Finding the biaxial strain in its plane at which BiSbTeSe2 (single layer) reaches a target ionisation energy

At which biaxial strain in its plane does the ionisation energy of BiSbTeSe2 (single layer) come to 5.714 eV, within 0.010 eV? This question is answered here with PBEsol calculations in GPAW 26.7.0. Only the settings -2, -1, 0, +1 and +2 % were available for the runs.

I started with a run at +1 %, which gives 5.653 eV. Because the value is too low and the direction is not yet known, the next run was made at 0 %, and it gives 5.586 eV. From a linear estimate based on the last two runs, the target should be reached at about +1.9 %. Running at the nearest available setting, +2 %, gives 5.717 eV. This meets the target: at +2 % the result is 5.717 eV, after three runs in total.

To give a complete picture, the runs are set out below in the same order in which they were made.

```
strain (%)  ionisation energy (eV)
1                            5.653
0                            5.586
2                            5.717
```